Locating the biaxial strain in the (0001) plane at which Li4NCl (R-3m) attains a given density

This section reports on a search for the biaxial strain in the (0001) plane at which Li4NCl (R-3m) attains a density of 1.808 g/cm³, with a tolerance of 0.006 g/cm³. All runs use PBEsol in VASP 6.6.1. Runs are possible at -3, -2, -1 and 0 % and at no other settings.

The initial run was made at 0 % and produced 1.735 g/cm³. The value obtained so far is too low. Since stretching a crystal usually lowers its density, the next run was made at −2 %, which gives 1.791 g/cm³. A straight line through the last two runs reaches the target at about −2.6 %. The nearest available setting is −3 %, which gave 1.821 g/cm³. No setting meets the tolerance. The neighbouring settings −3 % and −2 % give results on either side of the target of 1.808 g/cm³, but neither lies close enough to it. The closer of the two is −3 %, at 1.821 g/cm³. Linear interpolation between the two results places the target at approximately −2.6 %.